We search 12 crystals that contain zinc for one with a volume per atom of 19.6 Å³, give or take 0.7 Å³, running PBEsol in the unnamed plane-wave code for one candidate at a time.

For guidance we list the known mean atomic mass of each candidate:

```
candidate           mean atomic mass (u)
Zn8SO7 (Cm)                        41.69
BaZn (CsCl type)                  101.36
Cu2ZnSnSe4 (I-42m)                 78.38
Mg3Zn5O8 (Cm)                      32.99
Zn7CdTe8 (F-43m)                   99.43
ZnSnN2 (P-4m2)                     53.03
Zn4SO3 (Cmc2_1)                    42.70
ZnCdO2 (P3m1)                      52.45
ZnO (Pm-3n)                        40.69
Cu2ZnSnSe4 (I-4)                   78.38
ZnF2 (rutile)                      34.46
Ba2ZnN2 (I4/mmm)                   73.61
```

Within crystals that contain zinc, earlier results show that a higher mean atomic mass mostly means a larger volume per atom. The search relies on this rule for these crystals only. Zn7CdTe8 goes first, with a volume per atom of 28.7 Å³. We need a lower value and turn to Ba2ZnN2, with a lower mean atomic mass of 73.61 u. It returns 21.8 Å³. Since the value is too high, we try ZnSnN2, which has a lower mean atomic mass (53.03 u). Result: 13.4 Å³. End of search: three runs give no match. Going by the rule and the results, the wanted crystal needs a mean atomic mass from 53.03 u to 73.61 u. The remaining candidates all lie outside that window, and Ba2ZnN2 comes closest with 21.8 Å³.